**Screening crystals of two elements for a target mean nearest-neighbour distance**

We seek a crystal with a mean nearest-neighbour distance of 2.443 Å, within 0.030 Å, among 12 crystals of two elements. Each candidate is calculated in turn with SCAN, using VASP 6.6.1. The table below lists the candidates together with their mean atomic mass, which is already known.

| candidate | mean atomic mass (u) |
|---|---|
| In2Si (antifluorite) | 85.91 |
| CuSn (NiAs type) | 91.13 |
| CdTe (zinc blende) | 120.00 |
| B6O (R-3m) | 11.55 |
| PbTe (NiAs type) | 167.40 |
| CoPt (CsCl type) | 127.01 |
| ScP2 (P6/mmm) | 35.63 |
| PdSn (NiAs type) | 112.56 |
| Si2Sn (I4_1/amd) | 58.29 |
| RhRu3 (Cu3Au type) | 101.53 |
| SrHg (CsCl type) | 144.11 |
| Al3Cu2 (P-3m1) | 41.61 |

Among crystals of two elements, the mean atomic mass and the mean nearest-neighbour distance mostly rise together, according to earlier results. The search uses this relation. For the first candidate, In2Si, the mean nearest-neighbour distance is 2.898 Å. Too high a value calls for a lower mean atomic mass. The candidate Al3Cu2, with 41.61 u, is calculated next and gives 2.438 Å. The target is met by Al3Cu2, with 2.438 Å. Altogether two runs were needed.